At what share of Sn replaced by Zr does the density of SnO2 (rutile) come to 5.3 g/cm³, within 0.1 g/cm³? Calculations with rigid-ion Morse in LAMMPS provide the answer. Only a fixed set of settings could be run, namely 0, 25, 50, 75 and 100 %.

The first run, at 50 %, gave 6.1 g/cm³.

The result lay above the target, and with only one run the direction was unclear. A run at 0 % gave 7.0 g/cm³.

A linear estimate from the last two results puts the target near 94 %. I used the closest available setting, 100 %, which gave 5.3 g/cm³.

This is within the tolerance, so the search ended there after three runs.

All of the calculations discussed above are summarised in the following table in order of execution.

```json
[
  {"share replaced (%)": 50, "density (g/cm³)": 6.1},
  {"share replaced (%)": 0, "density (g/cm³)": 7.0},
  {"share replaced (%)": 100, "density (g/cm³)": 5.3}
]
```